TaNbP4 (Cm): strain along [100] under uniaxial stress required for a specified volume per atom

For TaNbP4 (Cm), the strain along [100] under uniaxial stress is varied until the volume per atom reaches 15.792 Å³ within 0.020 Å³. All runs use PBEsol in VASP. Calculations can be performed at 0, +1.2, +2.4 and +3.6 % only.

The search starts at 0 %, where the result is 15.586 Å³.

The result is too low, and because stretching a crystal usually gives it more volume, the search moves to +2.4 %. This run gives 15.793 Å³. That lies within the tolerance, which ends the search.